Find, with PBEsol in VASP 6.6.1, the share of Cd replaced by Mg that gives CdTe (zinc blende) a band gap of 2.355 eV within 0.080 eV. The calculations can be run at 0, 25, 50, 75 and 100 % and at no other setting.

Start at 25 %, which gives 1.057 eV. This is too low. To find the direction, a second run at 50 % gives 1.424 eV.

Not far enough yet. Further on, at 75 %, the result is 1.807 eV. Still short of the target, so the next run goes further, to 100 %, and gives 2.345 eV. The result is close enough to 2.355 eV, so the search is complete after four runs.